Exercise: the biaxial strain in the (010) plane that gives NiCu2Ag3Sn2 (Amm2) a chosen density

At what biaxial strain in the (010) plane is the density of NiCu2Ag3Sn2 (Amm2) equal to 9.769 g/cm³, within 0.006 g/cm³? We answer with PBEsol runs in GPAW 26.7.0. We may compute the crystal at -2.25, -1.5, -0.75 and 0 % and at no other setting.

We begin at -1.5 % and obtain 9.847 g/cm³. So far the result is too high, and stretching a crystal usually lowers its density. This points to 0 %, which gives 9.765 g/cm³. This lies within the tolerance, so the search ends after two runs. Exactly 9.769 g/cm³ would lie at about -0.073 %, by interpolation between the runs.